## Finding a crystal with a chosen minimum direct gap among crystals that contain arsenic

We have 12 crystals that contain arsenic. We want one with a minimum direct gap of 1.39 eV, give or take 0.04 eV. Each candidate is calculated in turn with AM05 in SIESTA 5.4.2. The following table lists the mean nearest-neighbour distance of the candidates. All values come from earlier calculations.

```
candidate           mean nearest-neighbour distance (Å)
NaAsTeSe (P3m1)                                   2.693
In5AsP4 (Cm)                                      2.572
RbMg4As2P (P4/mmm)                                2.790
Ga4As3P (Pmm2)                                    2.421
Ga4AsP3 (Amm2)                                    2.381
BAsO4 (I-4)                                       1.521
In4AsP3 (Amm2)                                    2.575
Ga5AsP4 (R3m)                                     2.380
Ga4InAs2P3 (R3m)                                  2.409
As2O3 (P-3m1)                                     2.162
Ga5AsP4 (I-4m2)                                   2.384
Al2Ga3As2P3 (R3m)                                 2.395
```

The trend holds within crystals that contain arsenic. Earlier results link a larger mean nearest-neighbour distance to a smaller minimum direct gap in most cases. So the mean nearest-neighbour distance guides the choice.

First candidate: Ga5AsP4 (I-4m2), with a minimum direct gap of 1.48 eV. Above the target, so we move to a larger mean nearest-neighbour distance. Ga4InAs2P3 (2.409 Å) yields 0.73 eV. We are below the target. We pick a crystal with a smaller mean nearest-neighbour distance. That is Al2Ga3As2P3, with 2.395 Å, and it gives 1.18 eV. The search ends here without a match. From the results so far and the rule that guided the search, the wanted crystal should have a mean nearest-neighbour distance between 2.384 Å and 2.395 Å. None of the untried candidates has a mean nearest-neighbour distance in that range. The closest result was that of Ga5AsP4 (I-4m2), at 1.48 eV.